The question here is at which pressure the density of ZrRu (CsCl type) reaches 9.247 g/cm³, within 0.020 g/cm³. Calculations with PBE in VASP are used to answer it. Calculations are available only at the following settings: 0, 2, 4, 6 and 8 GPa.

We begin at 8 GPa and obtain 9.516 g/cm³. With the result too high, we can rely on a simple physical fact: pressure raises the density. The setting that this suggests next is 6 GPa, and it gives 9.427 g/cm³. The last two runs, joined by a straight line, suggest about 2.0 GPa. We therefore try 2 GPa, the nearest available setting, which gives 9.240 g/cm³. The result lies within the tolerance of the target value, so no further runs are needed.